Which share of Se replaced by S brings the mean nearest-neighbour distance of Ge2SnTe2Se (P3m1) to 2.8020 Å within 0.0020 Å? Runs with PET-MAD-S 1.6 in UPET answer this. Calculations exist for 0, 25, 50, 75 and 100 % and for no other settings.

A first calculation at 0 % returns 2.8291 Å.

The first run used an end setting and gave a value that was too high. Only settings on one side remain. The next is 25 %, which gives 2.8020 Å. This is within the tolerance, so the search ends.